Searching among crystals of space group Pmm2 that contain molybdenum for a target maximum zone-centre phonon frequency without LO shift

The question here is which of 10 crystals of space group Pmm2 that contain molybdenum has a maximum zone-centre phonon frequency without LO shift of 345.23 cm⁻¹, within 20.00 cm⁻¹. The maximum zone-centre phonon frequency without LO shift is calculated for one candidate at a time with PET-OMat-S in UPET. The table below lists the mean nearest-neighbour distance of each candidate, taken from earlier calculations.

```
candidate   mean nearest-neighbour distance (Å)
TaWMo2P4                                  2.475
Ag2Pt2WMo3                                2.745
WMoN2                                     2.185
V3Al2Mo3                                  2.610
ZrHf2MoO8                                 2.094
Ni2Pt2WMo3                                2.694
Na2TiMoO6                                 1.944
CrMoO6                                    1.730
Nb3AlPtMo3                                2.601
AgPtMo2                                   2.745
```

Earlier results for crystals of space group Pmm2 that contain molybdenum show that those with a larger mean nearest-neighbour distance mostly have a lower maximum zone-centre phonon frequency without LO shift. This guides the choice among the candidates.

A first calculation for WMoN2 yields 582.82 cm⁻¹.

To bring the value down, the next candidate is TaWMo2P4, whose mean nearest-neighbour distance is larger at 2.475 Å. The result is 431.37 cm⁻¹.

From a straight line through the last two points, a mean nearest-neighbour distance of about 2.640 Å should meet the target. The nearest candidate left is V3Al2Mo3, at 2.610 Å, giving 355.83 cm⁻¹.

This crystal is therefore the one that was sought.